## Locating a crystal with a chosen ionisation energy among films that contain gallium

Aim of this experiment: find, among 8 films that contain gallium, one with an ionisation energy of 5.950 eV (tolerance 0.050 eV). Method: r2SCAN in VASP 6.6.1, one candidate after the other.

The following table gives, for each candidate, the band gap as found in earlier calculations.

| candidate | crystal structure | film | band gap (eV) |
|---|---|---|---|
| AlGa3InP5(11-20) | R3m | 5.9 Å | 0.80 |
| AlGa4Sb2As3(11-20) | R3m | 8.3 Å | 1.12 |
| YGaIn2N4(010) | Cm | 5.4 Å | 0.79 |
| Ga2PN(11-20) | P3m1 | 7.0 Å | 1.39 |
| GaAlP2(11-20) | P3m1 | 3.8 Å | 2.39 |
| GaIn2SbAs2(010) | Imm2 | 6.4 Å | 0.48 |
| Al2GaInN4(100) | I-4 | 9.0 Å | 0.72 |
| Ga3As2P(100) | I-4m2 | 10.0 Å | 1.08 |

The choice is guided by earlier results for films that contain gallium. In those, crystals with a larger band gap mostly show a higher ionisation energy.

1. We begin with GaAlP2(11-20). Result: 6.099 eV.
2. Since we are above the target, we move to a smaller band gap. AlGa4Sb2As3(11-20), at 1.12 eV, gives 5.077 eV.
3. Too low. The next candidate should have a larger band gap, so we take Ga2PN(11-20), whose band gap is 1.39 eV. Result: 5.512 eV.

Here the search is closed with a negative result. The wanted crystal, aimed at 5.950 eV, should have a band gap from 1.39 eV to 2.39 eV, judging by the guiding rule and the data at hand. No untried candidate has a band gap there. Of all three runs, the one closest to the goal gave 6.099 eV for GaAlP2(11-20).